One at a time, 10 crystals that contain silicon are calculated with PBE in VASP 6.6.1 until one reaches a density of 6.925 g/cm³, within 0.200 g/cm³.

The mean atomic mass is already known for every candidate:

```
candidate,structure,mean atomic mass (u)
SiGeSn2O8,P3,38.84
Mo2Si3Ge,P4mm,58.13
Ni3RuSi2Ge2,Pm,59.82
SiGeO4,R-3m,27.45
TiSi3O8,P2/m,21.68
HfTiSi2,Cmmm,70.63
SiGe3Pb4,Pm,134.35
CoNi2Si6,Immm,38.31
ZrHfSi4Sn2O16,P-4m2,36.48
CoMoSi4,Cmme,44.54
```

The choice draws on earlier results for crystals that contain silicon: there, a higher mean atomic mass usually comes with a higher density.

The first candidate is Ni3RuSi2Ge2, with a density of 7.432 g/cm³. Above the target. Next is CoMoSi4, whose mean atomic mass is lower at 44.54 u, giving 5.760 g/cm³. The last two results, joined by a straight line, place the target at a mean atomic mass of about 55.19 u. Mo2Si3Ge, at 58.13 u, is nearest and gives 6.878 g/cm³. This crystal fits the target, and no further candidates are needed.